### Locating the pressure at which SiGeSnS6 (Cc) reached the desired minimum direct gap

The search concerned SiGeSnS6 (Cc): at which pressure would its minimum direct gap be 1.757 eV, within 0.005 eV? It was carried out with PBE in GPAW. Only the settings 0, 1, 2 and 3 GPa were open to calculation.

At 1 GPa, the first calculation yielded 1.847 eV.
As the result lay above the target and the direction was not yet known, a second run was made at 3 GPa. This gave 1.758 eV.
With this value inside the tolerance, the search was complete after two runs.